# Searching films with (11-20) faces for a given electron affinity

I wanted one of 11 films with (11-20) faces with an electron affinity of 5.5 eV, within 0.1 eV. The candidates were calculated one by one with PBEsol+D3(BJ) in SIESTA.

The table below lists the band gap of each candidate, as known from earlier calculations.

```
candidate,crystal structure,film,band gap (eV)
MgZnO2(11-20),P3m1,4.9 Å,2.36
CdS(11-20),wurtzite,6.2 Å,2.26
RbLaF4(11-20),R-3m,8.3 Å,6.19
Cd2HgS3(11-20),P3m1,4.1 Å,2.02
CdZnS2(11-20),P3m1,5.9 Å,2.53
KBiS2(11-20),R-3m,8.3 Å,1.95
Zn3Cd2S5(11-20),R3m,3.9 Å,2.88
In2S3(11-20),R-3c,9.9 Å,0.54
MgHgS2(11-20),R3m,4.1 Å,2.58
Zn2AsBr(11-20),R3m,8.1 Å,1.36
AlInP2(11-20),R3m,4.0 Å,1.90
```

For films with (11-20) faces, earlier results suggest that those with a larger band gap mostly have a smaller electron affinity. That helps narrow down which candidate to try.

Starting with Cd2HgS3(11-20), the calculated electron affinity is 3.7 eV. That's below the target. Next is Zn2AsBr(11-20), whose band gap is smaller at 1.36 eV, and it gives 3.8 eV. Too low means going to a smaller band gap. For In2S3(11-20) (band gap 0.54 eV) the result is 5.5 eV. This crystal fits 5.5 eV, which means the search is over after three runs.